# A search among cerium-doped crystals for a chosen change in volume per atom

I sought, among 8 cerium-doped crystals, a crystal with a change in volume per atom of 2.977 % within 0.100 %. The change in volume per atom was computed with PBEsol in the unnamed code, one candidate at a time.

The following table summarises the distance to the site's neighbours of each candidate, taken from calculations carried out earlier.

| candidate | crystal structure | defect | mean distance to neighbours (Å) |
|---|---|---|---|
| HfO2 | P2_1/c | Ce-doped, cell of 24 atoms | 2.260 |
| Nb | bcc | Ce-doped, cell of 32 atoms | 2.865 |
| Mo | bcc | Ce-doped, cell of 32 atoms | 2.724 |
| TiO2 | P4_2/mnm | Ce-doped, cell of 24 atoms | 2.199 |
| TiN | rock salt | Ce-doped, cell of 32 atoms | 2.255 |
| CaF2 | fluorite | Ce-doped, cell of 24 atoms | 2.443 |
| Ta2O5 | C2/c | Ce-doped, cell of 42 atoms | 2.222 |
| HfN | rock salt | Ce-doped, cell of 32 atoms | 2.362 |

Among cerium-doped crystals, a larger distance to the site's neighbours has mostly gone together with a smaller change in volume per atom in earlier results, and I let this guide my choice.

The search starts with Ce-doped Mo. Its change in volume per atom is 1.069 %. Since the value falls short of the target, the next candidate should have a smaller distance to the site's neighbours. I chose Ce-doped HfN (2.362 Å) and obtained 2.086 %. The result is below the target. Moving to a smaller distance to the site's neighbours, I took Ce-doped HfO2, at 2.260 Å, which gives 3.086 %. In all, I made three runs in this search. On the evidence of those runs and of the rule by which candidates were chosen, the crystal I was seeking should have a distance to the site's neighbours between 2.260 Å and 2.362 Å, but no candidate left untried lies in that interval. The closest value among my results was 3.086 %, obtained for Ce-doped HfO2.